# Minimum direct gap among crystals of space group I-4

The target is a minimum direct gap of 2.93 eV, within 0.30 eV. The candidates are 12 crystals of space group I-4. They are calculated one after the other with mBJ in VASP. The crystal structures were relaxed beforehand with PBEsol.

For guidance, here is the known mean atomic mass of each candidate:

```
candidate,mean atomic mass (u)
ZrTi2SnO8,36
GeSnS4,53
Al2HgTe4,109
AlNO4,17
LiZnPTe4,88
Al5SbP4,38
ZrHfGeSnO8,49
BPO4,18
ScNO4,20
LiLaW2O8,53
TlCuSn2P4,79
AlCdSbS4,56
```

We rely on a trend seen in crystals of space group I-4. There, the minimum direct gap is mostly smaller when the mean atomic mass is higher. The trend applies only to crystals of space group I-4.

For the first candidate, ScNO4, the minimum direct gap is 4.43 eV. The result is above the target, so we pick a crystal with a higher mean atomic mass. This is ZrTi2SnO8, with 36 u. It yields 3.63 eV. A straight line through the last two results puts the target at a mean atomic mass of about 50 u. Of the remaining candidates, ZrHfGeSnO8 comes nearest, at 49 u. It gives 5.21 eV. Contrary to the rule of thumb, ZrHfGeSnO8 moved the result away from the target. The mean atomic mass does not account for everything. More candidates follow. Since the result is too high, the next choice is TlCuSn2P4, with a higher mean atomic mass of 79 u. The calculation gives 0.43 eV. Drawing a straight line through the last two points gives a mean atomic mass near 63 u. AlCdSbS4, at 56 u, is the nearest remaining choice. It yields 1.88 eV. The value falls short. A lower mean atomic mass should help, so GeSnS4 (53 u) is next. It gives 2.94 eV. GeSnS4 gives 2.94 eV and meets the target. The search needed six runs.